We want the biaxial strain in the (11-20) plane at which PtRu (WC type) has a strain normal to the plane of 1.77 %, give or take 0.30 %. The runs below use PET-OMat-S in UPET. Only the following settings are available for the runs: -3, -1.5, +1.5 and +3 %.

The run at −3 % is the starting point, and it yields 4.06 %.

The value so far is too high. Since a crystal that is stretched in a plane usually gets thinner across it, the next setting to try is −1.5 %, and that gives 1.80 %.

That meets the target within the tolerance, and the search ends here.